For Si3Ge (C2/m), the maximum zone-centre phonon frequency without LO shift depends on the pressure. Runs with r2SCAN in GPAW are used to find where it equals 519.22 cm⁻¹, within 1.00 cm⁻¹. The settings open to calculation are 0, 1, 2, 3 and 4 GPa.

A first calculation at 0 GPa gives 507.46 cm⁻¹. With the first run at the edge of the range and its value too low, one side of the range is closed. The next run is at 1 GPa. Its value is 513.55 cm⁻¹. A straight line through the last two runs reaches the target at about 1.9 GPa. The nearest available setting is 2 GPa, and it gives 519.46 cm⁻¹. This meets the target of 519.22 cm⁻¹ within the tolerance. The search stops after three runs.